The density of Sc2Zn2P2C (P-6m2) is to be brought to 4.156 g/cm³, within 0.010 g/cm³, by choosing the biaxial strain in the (0001) plane. Each run is a PBE calculation in VASP 6.6.1. Only -3.6, -2.4, -1.2 and 0 % may be used as settings for the runs.

Starting at 0 %, the calculation gives 4.070 g/cm³. At present the value is too low. It is known that stretching a crystal usually lowers its density, so the search moves to -2.4 %. This gives 4.242 g/cm³.

A straight line through the two latest results meets the target near -1.2 %, so the next run is at -1.2 %: 4.155 g/cm³. This is within the tolerance of the target, so the search ends here.

All the runs mentioned so far are given in the table below, in the order of calculation.

```
strain (%)  density (g/cm³)
0                     4.070
-2.4                  4.242
-1.2                  4.155
```